The task: find the pressure at which MgHgTe2 (I-42d) has a mean nearest-neighbour distance of 2.73 Å, to within 0.01 Å. We compute with PET-OMAD-S in UPET. Runs are possible at 0, 1, 2 and 3 GPa, and at no other setting.

The search begins at 0 GPa, which gives 2.80 Å.

The current result is too high. We use the fact that pressure usually brings the atoms closer together and choose 1 GPa as the next setting. This run gives 2.77 Å.

Through the last two results, a straight line hits the target near 2.3 GPa. At 2 GPa, the nearest setting we can use, we get 2.75 Å.

The linear estimate from the last two runs points to about 3.0 GPa. We run at 3 GPa, the closest available setting, and obtain 2.73 Å.

That is close enough to the target 2.73 Å, and the search ends. It takes four runs in total.